Strain along [001] under uniaxial stress as a route to a target density in HfNbCr2Mo4 (P4/mmm)

Which strain along [001] under uniaxial stress gives HfNbCr2Mo4 (P4/mmm) a density of 10.19 g/cm³, within 0.01 g/cm³, is determined here by calculations with r2SCAN in GPAW. Runs could be performed at -1, 0, +1 and +2 % and at no other settings.

Starting at 0 %, the value obtained is 10.24 g/cm³. Here the value was too high, and stretching a crystal usually lowers its density. The next setting chosen on that basis was +2 %, giving 10.14 g/cm³. The last two runs, joined by a straight line, point to about +1.0 %. The closest available setting, +1 %, gives 10.19 g/cm³. Since this is within the tolerance of the target value, the search was complete after three runs.

In the table that follows, the runs discussed above are given in chronological order.

```
strain (%)  density (g/cm³)
0                     10.24
2                     10.14
1                     10.19
```